Suppose we need the minimum direct gap of Ge2Sn2Se3S (Pm) to be 0.825 eV, within 0.005 eV. We find the strain along [100] under uniaxial stress that achieves this by calculating with LDA in SIESTA 5.4.2 at one setting after another. Before these calculations, the structures had been relaxed with another method, rev-vdW-DF2. Runs were not possible at arbitrary settings. We could use -2.4, -1.2, 0, +1.2 and +2.4 % and no others.

The first run, at -2.4 %, gives 0.778 eV.

We started at the edge of the range of settings. That result was too low, which left only the settings on one side as candidates. Of these, -1.2 % came next, with a result of 0.793 eV.

Drawing a straight line through the last two results, we expect the target near +1.4 %. We take the closest setting we can, +1.2 %, and get 0.846 eV.

From a linear estimate based on the last two runs, about +0.2 % should reach the target. The closest setting available is 0 %, giving 0.823 eV.

This meets the target within the tolerance, and the search stops here. All together, four runs were made.